The share of Hf replaced by V is sought at which HfN (rock salt) has a lattice parameter a of 4.5000 Å, within 0.0200 Å, using calculations with PBEsol in the unnamed plane-wave code. No settings other than 0, 25, 50, 75 and 100 % were accessible to the calculations.

The first run, at 75 %, gives 4.2112 Å.

With the value too low and only one run so far, a second run at 50 % is needed. It yields 4.3274 Å.

Continuing in the same direction, the run at 25 % gives 4.4351 Å.

By a linear estimate from the last two runs, the target lies at about 10 %. The nearest setting, 0 %, yields 4.5019 Å.

This is close enough to the target, and four runs suffice.